Control of minimum direct gap in ZnS (P6_3mc) by strain along [0001] under uniaxial stress

At which strain along [0001] under uniaxial stress does the minimum direct gap of ZnS (P6_3mc) reach 2.029 eV, within 0.002 eV? This is answered by calculations with PBE in VASP 6.6.1. Only the settings -1, 0, +1 and +2 % can be computed.

The search starts at -1 %. The result there is 2.033 eV. An extreme setting was used first, and the value it produced is above the target. Because no setting lies further out, the search proceeds inward to +1 %, which gives 1.979 eV. The target is bracketed by the runs at -1 % and +1 %. At 0 %, in between, the result is 2.029 eV. The result lies within the tolerance of the target value, and the search stops after three runs.